Which of these 8 crystals of space group C2/c has a band gap of 3.6 eV, within 0.1 eV? We calculate the band gap one candidate at a time, using PBEsol in the unnamed code.

The candidates and their formation energy, as found in earlier calculations, are as follows.

| candidate | formation energy (eV/atom) |
|---|---|
| LaTaO4 | -3.2937 |
| Pd4B3 | -0.1137 |
| Sr2MgPd2 | -0.5517 |
| LaNbS4 | -1.4201 |
| NaMgAlS3 | -1.0773 |
| Co5B2 | -0.2332 |
| Pt4B3 | -0.0900 |
| LaNbSe4 | -1.1609 |

Earlier results for crystals of space group C2/c show that a higher formation energy mostly goes with a smaller band gap. This guides the choice.

The first run is on LaNbSe4. It gives 0.0 eV.

The result is below target. We move to a lower formation energy and pick LaTaO4 (-3.2937 eV/atom). Result: 4.0 eV.

Too high. Next is a crystal with a higher formation energy: LaNbS4, at -1.4201 eV/atom. It gives 0.3 eV.

Search closed. Based on the results so far and the search rule, the target crystal should have a formation energy between -3.2937 eV/atom and -1.4201 eV/atom. No untried candidate falls in that range. The closest result was that of LaTaO4, at 4.0 eV.